**Finding the biaxial strain in the (100) plane that gives ZnSO4 (Pnma) a chosen volume per atom**

The aim is to find the biaxial strain in the (100) plane at which the volume per atom of ZnSO4 (Pnma) reaches 10.97 Å³, within 0.02 Å³. Calculations with PET-MAD-S 1.6 in UPET 0.3.1 answer this. Runs could be carried out at -3, -2, -1 and 0 % and at no other setting.

The first run, at -2 %, gives 11.12 Å³.

The value obtained so far was too high. It is known that stretching a crystal usually gives it more volume. The next run therefore used -3 %, on the side this points to. It gave 10.96 Å³. This value is within the tolerance. The search ends after two runs.